## Finding the biaxial strain in the (001) plane that gives Fe5Co4Pd (P4/mmm) the volume per atom we want

So, for Fe5Co4Pd (P4/mmm): which biaxial strain in the (001) plane brings its volume per atom to 11.93 Å³, to within 0.01 Å³? We'll work it out with PET-OMat-S, using UPET. The runs are limited to -0.5, 0, +0.5 and +1 %, with nothing in between.

The first run, at 0 %, gives 11.97 Å³. We know that stretching a crystal usually gives it more volume. With the current value too high, the sensible next step is -0.5 %, and that gives 11.93 Å³. That's within the tolerance of the target, so we can stop here.